Which of these 9 crystals that contain zirconium has a shear modulus of 98 GPa, within 3 GPa? I calculated the shear modulus one candidate at a time with r2SCAN+D3(BJ) in the unnamed code. From earlier calculations, the formation energy of each candidate is already known:

| candidate | structure | formation energy (eV/atom) |
|---|---|---|
| ZrSe2 | I4_1/amd | -1.43 |
| Sc2Zr2O7 | Fd-3m | -3.58 |
| ZrGeO4 | Cmmm | -2.70 |
| ZrSe2 | P2_1/c | -1.49 |
| ZrHf2Te2S4 | C2/m | -1.58 |
| ZrHfTiGeO8 | P2 | -3.11 |
| Lu2Zr2O7 | Fd-3m | -3.75 |
| ZrTeSe | P-3m1 | -1.31 |
| ZrSe2 | CdI2 type | -1.58 |

The choice leans on earlier results for crystals that contain zirconium, where a higher formation energy has mostly meant a lower shear modulus.

1. The first run is for ZrHfTiGeO8: 55 GPa.
2. The result is below the target, so the next candidate should have a lower formation energy. Lu2Zr2O7 has -3.75 eV/atom and comes out at 98 GPa.

This crystal fits the target of 98 GPa. The search ends here.